# Tuning the density of LaH2 (fluorite) by adjusting the pressure

Which pressure gives LaH2 (fluorite) a density of 5.3 g/cm³, within 0.1 g/cm³? To find out, we ran r2SCAN calculations in the unnamed code at several settings. The available settings for this search are 0, 2.5, 5 and 10 GPa, so the answer has to be taken from these alone.

At 0 GPa, the starting point, the result is 5.1 g/cm³.

With the value too low, the choice of the next setting follows from the fact that pressure raises the density. Accordingly, 2.5 GPa is tried next, and it yields 5.3 g/cm³.

The search is therefore complete after two runs.